**Finding the pressure that gives LiZnP (half-Heusler) a desired minimum direct gap**

For LiZnP (half-Heusler), the pressure is sought at which its minimum direct gap comes to 7.4 eV, within 0.1 eV, by means of ωB97X calculations performed with VASP. The calculations start from crystal structures that had already been relaxed with r2SCAN. Calculations are available only at 0, 3, 6, 9 and 12 GPa, so the answer can be given only in terms of these settings.

A first calculation at 0 GPa gives a value of 7.1 eV.

With the first run at one end of the range producing a value that was too low, only settings lying on one side were left to examine. Of these, 3 GPa came next, and the result was 7.4 eV.

The result is thus within the tolerance, which concludes the search after two runs.